### Which of the crystals of four elements has the wanted minimum direct gap?

This search covers 9 crystals of four elements. The target is a minimum direct gap of 1.570 eV, within 0.060 eV. We run TASK in VASP 6.6.1 for one candidate at a time. We did not relax the structures with the same method. The relaxation was done before, with r2SCAN. The table below lists the known mean atomic mass of each candidate.

\begin{tabular}{lrr}
\hline
candidate & structure & mean atomic mass (u) \\
\hline
SrGaBO4 & Pnma & 33.2 \\
Ag4SiGeS6 & P1 & 60.4 \\
Al3GaAsP3 & Pmm2 & 39.8 \\
AlGa4In3As8 & Pm & 78.1 \\
GaIn5BiP5 & Pmm2 & 84.0 \\
GaIn5AsP5 & Pmm2 & 72.8 \\
AlIn2SbP2 & P3m1 & 73.4 \\
CdSiSbAs & I2\_12\_12\_1 & 84.3 \\
ZnCdHgTe3 & Imm2 & 126.9 \\
\hline
\end{tabular}

Earlier results for crystals of four elements show a pattern. Those with a higher mean atomic mass mostly have a smaller minimum direct gap. This guides our choice. The first candidate is AlIn2SbP2. The calculation gives 1.150 eV. This is too low. So we pick a crystal with a lower mean atomic mass: Ag4SiGeS6, with 60.4 u. It gives 1.886 eV. From the last two points, a straight line suggests a mean atomic mass near 66.0 u. We take GaIn5AsP5, which has 72.8 u. The result is 1.537 eV. So this crystal is the one we wanted. We stop.